I want to find the biaxial strain in the (001) plane at which the volume per atom of Ba2YCu3O7 (Pmmm) reaches 12.790 Å³, within 0.010 Å³, using PBEsol calculations in the unnamed plane-wave code. My runs have to be done at one of -1, -0.5, 0, +0.5 and +1 %.

First setting tried: +0.5 %. Result: 13.006 Å³.

So far the result is too high. I know that stretching a crystal usually gives it more volume, so the next setting to try was -0.5 %. It gave 12.859 Å³.

Drawing a straight line through the last two points puts the target near -0.97 %. At -1 %, the nearest available, the result is 12.787 Å³.

This is within tolerance, so the search ends after three runs.